The question considered here is which biaxial strain in the (001) plane brings the volume per atom of TiSiO4 (C2) to 20.13 Å³, to within 0.02 Å³. It is answered by calculations in LAMMPS 22 Jul 2025 with rigid-ion Morse. Runs were possible at 0, +0.5, +1 and +1.5 % only, and the discussion below is confined to these settings.

The first calculation, at 0 %, gives 20.01 Å³. At +0.5 %, the calculation gives 20.13 Å³. This setting was selected because the preceding value was too low and because stretching a crystal usually gives it more volume. This is sufficiently close to the target value of 20.13 Å³, and the search ends here.